Calculations with LDA+SOC in GPAW 26.7.0 were used to establish the biaxial strain in the (001) plane at which GeSn3Se4 (Pm) attained a minimum direct gap of 0.855 eV, with a tolerance of 0.003 eV. All crystal structures had been relaxed with r2SCAN+rVV10 before these calculations. The grid of settings comprised -1, -0.5, 0, +0.5 and +1 % only.

The search began at 0 %, where the value was 0.863 eV. A second run was needed to determine the direction, because the value was too high. At +0.5 % it gave 0.865 eV. The change was in the wrong direction. Moving to the other side, to −0.5 %, gave 0.856 eV. The value was within the tolerance, and the search was complete after three runs.

The table below lists the complete set of runs, ordered as they were carried out.

```
strain (%)	minimum direct gap (eV)
0	0.863
0.5	0.865
-0.5	0.856
```